At which share of Se replaced by S does the mean nearest-neighbour distance of TaMoSe4 (single layer) equal 2.466 Å, within 0.007 Å? Calculations with LDA in SIESTA settle it. The search is limited to 0, 25, 50, 75 and 100 %. Runs cannot be made at any other setting.

A first calculation at 100 % gives 2.407 Å. The first run used the setting at one end of the range. Its value was too low. Only settings on one side remain. The next run uses 75 %. It gives 2.431 Å. The last two runs suggest, on a straight line, a setting of about 39 %. The nearest available one is 50 %. At 50 %, the value is 2.449 Å. The last two runs define a straight line. It meets the target near 26 %. The run is made at 25 %, the nearest setting, and gives 2.469 Å. That is close enough to 2.466 Å. No further runs are needed.